## Finding the strain along [1-100] under uniaxial stress that gives SiGe (wurtzite) the wanted mean nearest-neighbour distance

We searched for the strain along [1-100] under uniaxial stress that brings the mean nearest-neighbour distance of SiGe (wurtzite) to 2.3774 Å within 0.0010 Å, calculating each setting with Tersoff in LAMMPS. The available runs are restricted to -2.25, -1.5, -0.75 and 0 %, and intermediate settings were not computed.

The first run, at 0 %, gives 2.3996 Å. So far the result is too high. Because stretching a crystal usually moves its atoms apart, the search continued with −0.75 % and obtained 2.3919 Å.

A straight line through the last two runs reaches the target at about −2.16 %. The nearest available setting is −2.25 %, which gives 2.3776 Å. The target, 2.3774 Å, is thus reached within the tolerance after three runs, and the search ends.